## Finding the biaxial strain in its plane that gives NbS2 (single layer) the wanted mean nearest-neighbour distance

Goal: the biaxial strain in its plane that brings the mean nearest-neighbour distance of NbS2 (single layer) to 2.4756 Å, within 0.0010 Å. Each run is a calculation with PBEsol in GPAW 26.7.0. The calculations can be set up at 0, +1, +2 and +3 %, and at no other settings.

First run: at 0 %, the value is 2.4600 Å.

So far the result is too low. It is known that stretching a crystal usually moves its atoms apart. That points to +2 % as the next setting, and it gives 2.4762 Å. That is close enough to the target of 2.4756 Å, and the search stops after two runs.